**Selecting among crystals that contain selenium by bulk modulus**

Target: a bulk modulus of 28.9 GPa, within 1.0 GPa, among 9 crystals that contain selenium. Each candidate is calculated with HSE06+D3(BJ) in the unnamed plane-wave code, one after the other.

Values of the formation energy, known from earlier calculations, are available for every candidate:

\begin{tabular}{lr}
\hline
candidate & formation energy (eV/atom) \\
\hline
PH2SeC8F3 (P-1) & -0.245 \\
GaInSeS2 (Cmc2\_1) & -0.813 \\
Ga4Se3S (Cm) & -0.709 \\
Ga2SeS (Cm) & -0.753 \\
La2SeCl2F2 (R-3m) & -3.285 \\
Ga4SeS3 (Cm) & -0.797 \\
Ga2Se2S3 (C2/m) & -0.500 \\
Ga2SeS4 (C2/m) & -0.585 \\
SeCO (R3m) & -0.281 \\
\hline
\end{tabular}

Earlier results for crystals that contain selenium show that those with a higher formation energy mostly have a lower bulk modulus. The search uses this to choose the next candidate.

For GaInSeS2, the first candidate, the result is 45.1 GPa. With the value too high, PH2SeC8F3 follows, with a higher formation energy of -0.245 eV/atom. It yields 11.6 GPa. The last two results define a straight line that meets the target at a formation energy of about -0.538 eV/atom. The nearest remaining candidate, Ga2Se2S3 at -0.500 eV/atom, yields 28.5 GPa. With this value inside the tolerance, the crystal is the one sought, and the workflow finishes after three runs.